Which of 8 crystals of space group I4mm that contain nitrogen attains a density of states near the Fermi level of 0.29 states/eV per atom, within a tolerance of 0.01 states/eV per atom? Candidates are calculated in turn, at the LAK level in VASP 6.6.1. The crystal structures had previously been relaxed with PBEsol.

Each candidate's mean atomic mass is known from the outset and appears in the table that follows.

```
candidate  mean atomic mass (u)
HfTi2N2O                     53
Ti2Ta2VN5                    58
Ti2VMo2N5                    41
HfTiVN3                      53
Hf2TiCN2                     74
ZrTi2N2O                     38
Hf2TiC2N                     74
Ti2Nb2VN5                    40
```

The choice is guided by earlier results for crystals of space group I4mm that contain nitrogen, in which the density of states near the Fermi level is mostly lower where the mean atomic mass is higher.

Starting with Ti2Nb2VN5, one obtains a density of states near the Fermi level of 0.48 states/eV per atom. The next candidate, Ti2Ta2VN5, has a higher mean atomic mass, namely 58 u, since the last result was too high. Its value is 0.47 states/eV per atom. To lower the result, a candidate with a higher mean atomic mass is needed, and Hf2TiCN2 (74 u) is calculated next, giving 0.30 states/eV per atom. This crystal therefore meets the requirement, and the search is complete.